## Locating a specified maximum gap near the Fermi level among copper-doped crystals that contain germanium

Candidates: 10 copper-doped crystals that contain germanium. The maximum gap near the Fermi level of each is calculated in turn with PBEsol in the unnamed code until one reaches 0.91 eV within 0.05 eV. Change in volume per atom for each candidate, from earlier calculations:

| candidate | crystal structure | defect | change in volume (%) |
|---|---|---|---|
| Ge3N4 | P6_3/m | Cu-doped, cell of 42 atoms | 0.590 |
| GeO2 | P4_12_12 | Cu-doped, cell of 24 atoms | -0.155 |
| BeCdGe2P4 | I-4 | Cu-doped, cell of 40 atoms | -1.917 |
| MgTiGeO5 | Amm2 | Cu-doped, cell of 48 atoms | 0.072 |
| ZnGeN2 | Pna2_1 | Cu-doped, cell of 32 atoms | -0.211 |
| MgGeAs2 | I-42d | Cu-doped, cell of 40 atoms | -0.639 |
| ZnGeP2 | I-42d | Cu-doped, cell of 40 atoms | -0.769 |
| Ti2Pt2SiGe | P-4m2 | Cu-doped, cell of 48 atoms | -0.579 |
| MgGeP2 | I-42d | Cu-doped, cell of 40 atoms | -1.748 |
| MgGeO3 | R-3 | Cu-doped, cell of 40 atoms | 0.032 |

Earlier results for copper-doped crystals that contain germanium show that a larger change in volume per atom mostly goes with a larger maximum gap near the Fermi level. This guides the choice among copper-doped crystals that contain germanium.

Candidate 1: Cu-doped MgGeAs2. Result: 0.56 eV.

To raise the value, a crystal with a larger change in volume per atom is taken: Cu-doped GeO2, at -0.155 %. Its result is 2.29 eV.

From a straight line through the two latest results, the target corresponds to a change in volume per atom of about -0.541 %. The next candidate is Cu-doped Ti2Pt2SiGe, at -0.579 %, with a result of 0.90 eV.

The target of 0.91 eV is met by this crystal, and the search stops here.